Using the shear strain between [110] and [001] to reach a given minimum direct gap for WO3 (ReO3 type)

At what shear strain between [110] and [001] does the minimum direct gap of WO3 (ReO3 type) reach 1.58 eV, to within 0.01 eV? We answer this with calculations using PBEsol in VASP 6.6.1. Calculations can only be run at the following settings: 0, +1.5, +3 and +4.5 %.

The first run, at 0 %, gives 1.61 eV. At the extreme setting the value is too high. With no setting further out to try, the search has to continue on the opposite side, and +3 % is the next candidate. Its result is 1.54 eV.

A straight line through the last two runs reaches the target at about +1.3 %. The nearest available setting is +1.5 %, which gives 1.58 eV. The target of 1.58 eV is met within the tolerance, and the search ends here.